## Which of the films that contain silicon has the wanted work function

Among 9 films that contain silicon, which one has a work function of 4.1 eV to within 0.1 eV? We calculate the work function with PBE in VASP 6.6.1, taking one candidate at a time. The following table gives the mean nearest-neighbour distance for each candidate. All values come from earlier calculations.

```
candidate     crystal structure                    film  mean nearest-neighbour distance (Å)
HfTiSi2(010)             P2_1/m                   5.6 Å                                 2.50
BaSi2(11-20)          CdI2 type                   8.2 Å                                 2.76
PdPtSi(100)               I-4m2                   8.2 Å                                 2.44
ZrTaSi4(001)                  –  9 Å, Zr at the surface                                 2.58
W2MoSi6(001)               C2/m                   8.9 Å                                 2.53
TaReSi4(100)               C2/m                   7.9 Å                                 2.54
Mg2Si(110)         antifluorite                   6.7 Å                                 2.72
CoNiSi2(001)               P2_1                   8.9 Å                                 2.31
Pd2SiGe(100)             Pmn2_1                   5.2 Å                                 2.44
```

The search is guided by a trend seen in earlier results for films that contain silicon, namely that those with a larger mean nearest-neighbour distance mostly have a smaller work function. Our first calculation is for Pd2SiGe(100), and the result is 4.5 eV. The result lies above the target, and we therefore turn to a crystal with a larger mean nearest-neighbour distance: TaReSi4(100), whose mean nearest-neighbour distance is 2.54 Å. It gives 4.9 eV. For TaReSi4(100) the value has moved the wrong way, although the mean nearest-neighbour distance suggested otherwise. This is a reminder that the mean nearest-neighbour distance is only a rough guide, and the search continues. We are above the target, so a crystal with a larger mean nearest-neighbour distance comes next. For Mg2Si(110), with 2.72 Å, the value is 4.1 eV. This value lies within the tolerance of the target, so this crystal is the one we were looking for.